## Screening of crystals of space group I-4m2 for a prescribed effective hole mass

Sought is the crystal among 13 crystals of space group I-4m2 with an effective hole mass of 3.156 mₑ, within 0.090 mₑ. The effective hole mass is calculated one candidate at a time with PBEsol in VASP. Earlier calculations give the following values of minimum direct gap for the candidates.

```
candidate   minimum direct gap (eV)
InSi2SbO8                     1.198
BeCd2Te2Se                    0.945
Al2GaSb2As                    0.362
Al2InSbP2                     0.872
MgZn4Te5                      1.350
Ga3As2P                       0.831
Y2H2C                         1.286
Zn5Se4S                       1.345
Ga2InAs2P                     0.358
AlIn2N3                       0.478
AlB2AsP2                      0.554
ScNbSiGeO8                    3.412
NbAlSi2O8                     3.576
```

For crystals of space group I-4m2, earlier calculations indicate that the effective hole mass is mostly larger where the minimum direct gap is larger. Candidates are selected with this in mind.

First, AlIn2N3 is calculated. Its effective hole mass is 0.185 mₑ. Too low. A larger minimum direct gap is chosen next, that of ScNbSiGeO8 (3.412 eV), which yields 3.212 mₑ. This matches 3.156 mₑ within the tolerance, so the search is concluded with this crystal.